Let's find, for Ta2N (P-31m), the biaxial strain in the (0001) plane at which the density is 15.540 g/cm³, allowing 0.030 g/cm³ either way. The calculations are done with HSE06 in the unnamed plane-wave code. The runs available to us cover -1.5, -0.75, 0, +0.75 and +1.5 %, and nothing in between.

At 0 %, the first calculation comes out at 15.767 g/cm³. We are too high at this point. The physics helps here: stretching a crystal usually lowers its density. So we move to +1.5 %, and that gives 15.473 g/cm³. Somewhere between 0 % and +1.5 % the target must be crossed, so we take +0.75 % and get 15.620 g/cm³. Here the target, 15.540 g/cm³, is bracketed by +0.75 % and +1.5 %, and there is nothing available in between. Neither result is close enough. +1.5 % comes nearest, at 15.473 g/cm³. Interpolating linearly, the target would sit at roughly +1.16 %.